For 11 potassium-doped crystals I look for a change in volume per atom of 0.52 %, allowing 0.10 %. The change in volume per atom is calculated in SevenNet with SevenNet-0, one candidate after another.

From earlier calculations, the candidates have the distances to the site's neighbours shown here.

| candidate | crystal structure | defect | mean distance to neighbours (Å) |
|---|---|---|---|
| SrCuO2 | Cmcm | K-doped, cell of 32 atoms | 2.761 |
| BaSnO3 | cubic perovskite | K-doped, cell of 35 atoms | 3.014 |
| SrTiO3 | cubic perovskite | K-doped, cell of 35 atoms | 2.848 |
| SrPt3P | P4/nmm | K-doped, cell of 30 atoms | 3.344 |
| Cs2NaInF6 | Fm-3m | K-doped, cell of 40 atoms | 2.512 |
| SrAl2Si2 | P-3m1 | K-doped, cell of 30 atoms | 3.269 |
| Rb2Zr3OF12 | R-3m | K-doped, cell of 36 atoms | 2.841 |
| Cs2TeCl6 | Fm-3m | K-doped, cell of 36 atoms | 3.725 |
| MoP | WC type | K-doped, cell of 36 atoms | 2.629 |
| CsCl | rock salt | K-doped, cell of 32 atoms | 3.307 |
| Sr2HfRuO6 | I4/m | K-doped, cell of 30 atoms | 2.909 |

Earlier results for potassium-doped crystals show that those with a larger distance to the site's neighbours mostly have a smaller change in volume per atom, and I use this to guide the choice.

1. I start with K-doped Cs2TeCl6 and obtain -1.64 %.
2. To bring the value up I take K-doped CsCl, whose distance to the site's neighbours of 3.307 Å is smaller. It yields -0.34 %.
3. The linear estimate through the last two points is a distance to the site's neighbours of 3.030 Å. The nearest candidate still open is K-doped BaSnO3, with 3.014 Å. The result is -0.39 %.
4. The result for K-doped BaSnO3 moved away from the target, against the rule of thumb, so distance to the site's neighbours is not all that counts. I continue the search. Since the result lies below the target, I choose a candidate with a smaller distance to the site's neighbours. It is K-doped SrCuO2 (2.761 Å), and the result is 0.51 %.

This crystal fits 0.52 %, and it ends the search after four runs.